# Selecting one of the single layers by its effective hole mass

The search looks among 10 single layers for one with an effective hole mass of 0.401 mₑ, within 0.030 mₑ. Each candidate is calculated in turn with r2SCAN in VASP 6.6.1. Before the calculations, all structures were relaxed with r2SCAN+rVV10. For each candidate, the minimum direct gap was calculated earlier. These values appear below.

```
candidate     minimum direct gap (eV)
SnBiSbTe4                         0.9
WMoO6                             2.6
Ge2Sb4Te5Se3                      0.9
Tl2O                              1.2
GeSnS3                            2.2
WMoTe4                            1.2
MoTeSe                            1.4
MoTe4Br                           1.3
GeSnSb4Te8                        0.8
BN                                5.4
```

In single layers, the minimum direct gap and the effective hole mass mostly rise together, as earlier results show. Those with a larger minimum direct gap thus tend to have a larger effective hole mass. This guided the search. The first candidate is MoTeSe. Its effective hole mass is 0.758 mₑ. This lies above the target. A smaller minimum direct gap is needed. GeSnSb4Te8 has 0.8 eV and gives 0.384 mₑ. This crystal is therefore the one sought.